The biaxial strain in the (0001) plane at which WMoS4 (R3m) reaches a target density

At which biaxial strain in the (0001) plane does the density of WMoS4 (R3m) come to 6.26 g/cm³, within 0.01 g/cm³? We determine this with PBE+D3(BJ) in VASP. Only the settings 0, +1, +2 and +3 % are open to calculation.

Our first run uses 0 % and returns 6.54 g/cm³. The current result is too high. It is known that stretching a crystal usually lowers its density. The search accordingly steps to +2 %, where the value becomes 6.35 g/cm³. A straight line through the last two runs reaches the target at about +2.9 %. The nearest available setting is +3 %, and it gives 6.26 g/cm³. This is close enough to the target of 6.26 g/cm³, which ends the search after three runs.